The aim is to find the share of Ga replaced by Al that brings the volume per atom of GaAs (zinc blende) to 23.59 Å³, within 0.02 Å³. This is done by a sequence of calculations with PBE in GPAW 26.7.0. The settings open to calculation are restricted to 0, 25, 50, 75 and 100 %.

The first run, at 25 %, gives 23.89 Å³. The value obtained is too high. To establish which way to go, a further run is carried out at 0 %, which yields 23.98 Å³. The last step went in the wrong direction, so the next run is made at 50 %, on the other side. It gives 23.79 Å³. The change was in the right sense but insufficient. A run further on, at 75 %, follows and yields 23.69 Å³. The target has been approached but not reached, and the next run is accordingly made further on, at 100 %. The result is 23.59 Å³. The deviation from the target of 23.59 Å³ is within the tolerance, so the search stops here, after five runs in all.

For reference, the runs are summarised below in the sequence in which they were made.

```
share replaced (%),volume per atom (Å³)
25,23.89
0,23.98
50,23.79
75,23.69
100,23.59
```